# A search among crystals of space group Fm-3m for a given degree of spin polarisation near the Fermi level

The degree of spin polarisation near the Fermi level of 12 crystals of space group Fm-3m is not yet known. One with 71.3 %, within 2.0 %, is wanted. They are calculated one at a time with WC in FLEUR MaX-R8.1. All calculations start from structures relaxed with PBE.

The mean atomic mass of each candidate is listed below. These values are already known.

```
candidate,mean atomic mass (u)
Mg7Ti,27
Ba2ZnOsO6,63
Ni7Cu,59
Sr2MgReO6,48
Ba2CdOsO6,67
Ba2TaRuO6,65
AlFe3,49
Mg7Mn,28
CoPb2TeO6,70
Mg7V,28
Sr2OsGeO6,53
NaNdZr2O6,45
```

The candidates are crystals of space group Fm-3m. In earlier results for such crystals, a higher mean atomic mass mostly went with a higher degree of spin polarisation near the Fermi level. This rule guides the search. The first calculation, for Ba2ZnOsO6, gives 87.7 %. That is too high. The next candidate has a lower mean atomic mass. It is AlFe3, at 49 u, and it gives 46.8 %. A linear estimate from the last two results gives a mean atomic mass of about 57 u. The nearest remaining candidate is Ni7Cu, with 59 u. Its result is 74.1 %. Joining the last two results with a straight line gives a target mean atomic mass of about 58 u. Next is Sr2OsGeO6, the closest left at 53 u. It gives 60.1 %. Nothing was found in four runs. By the search rule and the results so far, the mean atomic mass of the wanted crystal lies between 53 u and 59 u. No candidate left to try falls there. The closest was Ni7Cu's, 74.1 %.